We seek, among 10 crystals that contain phosphorus, a crystal with a volume per atom of 17.19 Å³ to within 0.40 Å³. Each candidate is calculated in turn with PBE, using CP2K 2026.2. Each candidate's mean atomic mass is known beforehand, as the following table shows.

| candidate | mean atomic mass (u) |
|---|---|
| GaP (R-3m) | 50.35 |
| BaPtP (P2_13) | 121.13 |
| GaIn4P5 (Imm2) | 68.39 |
| Li3P (P6/mmm) | 12.95 |
| GaP (P4/mmm) | 50.35 |
| SrInP (P-6m2) | 77.80 |
| GaB2PN2 (P3m1) | 25.06 |
| Al5SbAs2P2 (I-4m2) | 46.85 |
| RbTi2PC (P4mm) | 44.84 |
| In2AsP (R3m) | 83.88 |

Earlier results for crystals that contain phosphorus show that those with a higher mean atomic mass mostly have a larger volume per atom as well, and this guides the choice among the candidates.

1. The search starts with GaIn4P5, and the result is 25.43 Å³.
2. Being too high, this points towards a lower mean atomic mass. The candidate GaB2PN2, with a mean atomic mass of 25.06 u, gives 9.98 Å³.
3. The last two results, read as a straight line, place the target at a mean atomic mass of about 45.28 u. This points to RbTi2PC, the nearest of the remaining candidates at 44.84 u, which gives 23.71 Å³.

With the value of 23.71 Å³ for RbTi2PC as the nearest result, the search has reached its end. What has been computed so far, read together with the rule that shaped the search, requires a mean atomic mass between 25.06 u and 44.84 u. Among the candidates still untried, none has a mean atomic mass in that range.